Finding the strain along the line at right angles to a shortest lattice vector under uniaxial stress that gives ReMoSe4 (single layer) the wanted work function

This memo describes a search for the strain along the line at right angles to a shortest lattice vector under uniaxial stress at which ReMoSe4 (single layer) has a work function of 4.57 eV, within 0.01 eV. Each run is a calculation with LDA in SIESTA 5.4.2. Structural relaxation was done in advance with PBE, and these calculations start from the relaxed structures. Calculations can be run only at the following settings: -1.6, -0.8, 0, +0.8 and +1.6 %.

A first run at 0 % gives 4.60 eV. Since the result is too high and the direction is not known from a single run, we try −0.8 %. This gives 4.57 eV. This is within the tolerance, so the search ends here after two runs.